Which of 15 films that contain gallium has an ionisation energy of 5.30 eV, within 0.08 eV? I calculated the ionisation energy for one candidate at a time, using PBEsol in Quantum ESPRESSO.

The mean nearest-neighbour distance for each candidate, from earlier calculations:

\begin{tabular}{lrrr}
\hline
candidate & crystal structure & film & mean nearest-neighbour distance (Å) \\
\hline
GaSb(10-10) & wurtzite & 14.9 Å & 2.6223 \\
Ga3AsP2(100) & I-4m2 & 7.8 Å & 2.3520 \\
GaAlN2(11-20) & P3m1 & 4.7 Å & 1.8437 \\
ScGaO3(10-10) & P6\_3/mmc & 5.7 Å & 1.9392 \\
GaBSO2(010) & Ima2 & 18.0 Å & 1.6601 \\
GaAgTe2(110) & I-42d & 4.5 Å & 2.5834 \\
Al2Ga3P4N(11-20) & R3m & 5.6 Å & 2.1924 \\
Al3GaO6(0001) & – & 9 Å, Ga at the surface & 1.8215 \\
Ga3InP4(010) & Cm & 9.8 Å & 2.3586 \\
GaIn3N4(010) & Cm & 5.2 Å & 1.9981 \\
Ba3GaN3(0001) & P6\_3/m & 5.7 Å & 2.2161 \\
Ga2AsP(11-20) & R3m & 7.8 Å & 2.3605 \\
LiGaPb2O6(10-10) & P-31m & 18.7 Å & 1.9963 \\
ScGaN2(11-20) & R3m & 5.0 Å & 1.9272 \\
GaAuO3(010) & Cc & 12.5 Å & 1.9134 \\
\hline
\end{tabular}

Among films that contain gallium, a larger mean nearest-neighbour distance has mostly gone with a lower ionisation energy in earlier results. That guided the choice here.

For GaAlN2(11-20), the first candidate, the result is 5.52 eV. The value is too high, so a larger mean nearest-neighbour distance is needed. GaAuO3(010), at 1.9134 Å, gives 6.33 eV. Contrary to expectation from mean nearest-neighbour distance, the result for GaAuO3(010) lies further from the target. The search continues with another candidate. Since the value is too high, the next choice is Ba3GaN3(0001), whose mean nearest-neighbour distance is larger at 2.2161 Å. The result is 2.74 eV. A straight line through the last two results puts the target at a mean nearest-neighbour distance of about 2.0002 Å. Of those left, GaIn3N4(010) comes nearest (1.9981 Å), and it gives 5.30 eV. This is the crystal I was looking for, so the search ends here.